Which of 9 crystals of three elements has a maximum zone-centre phonon frequency without LO shift of 556 cm⁻¹, within 20 cm⁻¹? I calculated the maximum zone-centre phonon frequency without LO shift for one candidate at a time, using MACE-MPA-0 in MACE. The mean nearest-neighbour distance for each candidate, from earlier calculations:

| candidate | mean nearest-neighbour distance (Å) |
|---|---|
| FePdB (Cm) | 2.1460 |
| Zn3Pt3Si2 (Pmmm) | 2.6556 |
| TaNiO4 (Cmmm) | 1.9841 |
| YAl3O6 (Pm) | 1.8609 |
| MnRuP2 (Pmc2_1) | 2.3016 |
| FeNi2Ir (Heusler) | 2.5297 |
| NbV2O6 (P-3m1) | 2.0546 |
| VBeN2 (P6_3/mmc) | 1.9453 |
| CuRhO2 (R-3m) | 1.8983 |

In earlier results for crystals of three elements, the maximum zone-centre phonon frequency without LO shift was mostly lower where the mean nearest-neighbour distance was larger. I took this as the guide for the search.

The first candidate is MnRuP2, with a maximum zone-centre phonon frequency without LO shift of 367 cm⁻¹.

Too low. I moved to a smaller mean nearest-neighbour distance with NbV2O6 (2.0546 Å), which gives 562 cm⁻¹.

This crystal is the one being sought, so the search ends after two runs.